For MgO (rock salt), the aim was to find the biaxial strain in the (110) plane at which the density came to 3.381 g/cm³, to within 0.007 g/cm³. This was done by calculations with MACE-MPA-0, using MACE. Only the settings -0.8, 0, +0.8 and +1.6 % were open to calculation.

The search began at 0 %, where the value came out at 3.471 g/cm³. So far the result had been too high. It is known that stretching a crystal usually lowers its density. The search therefore moved to +1.6 %, and this gave 3.384 g/cm³. The result was therefore close enough to the target of 3.381 g/cm³, and no further runs were made.